Task: find which of 10 crystals of two elements has an effective electron mass of 0.29 mₑ, within 0.03 mₑ. The effective electron mass is calculated for one candidate at a time, with PBE in the unnamed plane-wave code.

From earlier calculations, the band gap of every candidate is known. It is listed below.

```
candidate    structure  band gap (eV)
Si3Ge             P3m1           0.43
Sc2O3             Ia-3           3.87
MgO          rock salt           4.46
RbCl         rock salt           4.83
TiO2            P3_221           3.37
Nb2O5             Pbam           2.49
BAs        zinc blende           1.21
GaN           wurtzite           1.71
SrO2            I4/mmm           2.98
Ta2O5             Pmmn           2.42
```

The choice follows a trend seen in earlier results. For crystals of two elements, those with a larger band gap mostly have a larger effective electron mass. TiO2 is calculated first and gives 1.19 mₑ. The result is above target. We move to a smaller band gap and pick Si3Ge (0.43 eV). Result: 0.28 mₑ. This is the crystal in question, and the search is done.